The aim is to find the biaxial strain in the (0001) plane at which TaNb5N6 (P-62m) has a volume per atom of 10.35 Å³, within 0.02 Å³. Each run is an LDA calculation in VASP. A run can be set up at -1.6, -0.8, 0, +0.8 and +1.6 %, but not at any other setting.

Starting at +0.8 %, the calculation gives 10.58 Å³. The current result is too high, and stretching a crystal usually gives it more volume. The search therefore continues with 0 %, which gives 10.47 Å³. A straight line through the last two points crosses the target at about -0.87 %. Of the available settings, -0.8 % is nearest. It gives 10.35 Å³. That lies within the tolerance around the target of 10.35 Å³. The search stops here.